Runs with PET-OMat-S in UPET 0.3.1 are used to locate the strain along [001] under uniaxial stress at which the uniaxial stress of GaInN2 (Cm) equals −4.8 GPa, within 0.6 GPa. Settings that can be run are limited to -3, -1.5, +1.5 and +3 %.

At +3 % the first run gives 6.9 GPa. The value is too high. More stretching needs more tensile stress, so the search moves to −1.5 %, which gives −3.5 GPa. Right direction, too short a step. Run at −3 %: −6.7 GPa. −3 % and −1.5 % are adjacent settings. The target −4.8 GPa lies between their results, but neither is within tolerance. Closest: −1.5 %, with −3.5 GPa. Linear interpolation between the two reaches the target at about −2.1 %.